## Search for a target minimum direct gap among crystals of space group R3m

Using r2SCAN+D3(BJ) in VASP, the minimum direct gap of 14 crystals of space group R3m is calculated one candidate at a time until one lies within 0.06 eV of 1.60 eV.

For each candidate, the volume per atom from earlier calculations is given in the table.

```
candidate   volume per atom (Å³)
GaBPN                      11.68
Zn2In2S5                   21.74
GaAlAs2                    22.52
InSbTe2Se                  30.10
Al3In2As5                  24.65
AgBiS2                     26.02
AlGa2InAs4                 23.82
W4Se7S                     20.27
Mo4Se7S                    20.14
WSeS                       19.21
CdPbTe2                    38.26
GaSbTeSe2                  26.37
Ga5As2P3                   20.94
ScBiSb2Te6                 32.57
```

Among crystals of space group R3m, a larger volume per atom has mostly gone with a smaller minimum direct gap in earlier results, and the search uses this as a guide.

We start with Al3In2As5, which gives 1.32 eV. Below the target, the search moves to a smaller volume per atom and takes Ga5As2P3 (20.94 Å³). This gives 1.49 eV. From a straight line through the two latest results, the target corresponds to a volume per atom of roughly 18.54 Å³. Among the remaining crystals, WSeS (19.21 Å³) is closest. Its result is 1.84 eV. Joining the last two results by a straight line gives about 20.40 Å³ as the volume per atom for the target. W4Se7S, with 20.27 Å³, is nearest among those left and gives 1.59 eV. This crystal satisfies the tolerance and is the one looked for, and the search concludes after four runs.